**Selection by elastic constant C11 among crystals of the CsCl type**

The search concerns which of 12 crystals of the CsCl type has an elastic constant C11 of 204.5 GPa to within 10.0 GPa. Candidates are evaluated one by one using PBE in SIESTA.

The volume per atom of each candidate, as known from earlier calculations, is listed in the following table.

| candidate | volume per atom (Å³) |
|---|---|
| TaNb | 18.26 |
| LiAu | 15.05 |
| AlIr | 13.75 |
| LaMg | 31.18 |
| TiZn | 15.43 |
| NbW | 17.07 |
| FeCo | 11.62 |
| AlNi | 12.15 |
| LaHg | 29.21 |
| HfPt | 18.50 |
| LiPb | 23.11 |
| CsF | 23.78 |

In previous results for crystals of the CsCl type, the volume per atom and the elastic constant C11 tend to move in opposite directions, so a larger volume per atom is taken to indicate a lower elastic constant C11 when candidates are selected.

Calculation of the first candidate, CsF, gives 84.8 GPa. The value falls short of the target, so a candidate with a smaller volume per atom is chosen. For TaNb (18.26 Å³), 264.6 GPa is obtained. The target is estimated at a volume per atom of about 20.11 Å³ by a straight line through the last two points, and HfPt, with 18.50 Å³, is the closest remaining choice. It gives 210.2 GPa. With this value, the target of 204.5 GPa is reached, and this crystal was taken as the answer after three runs.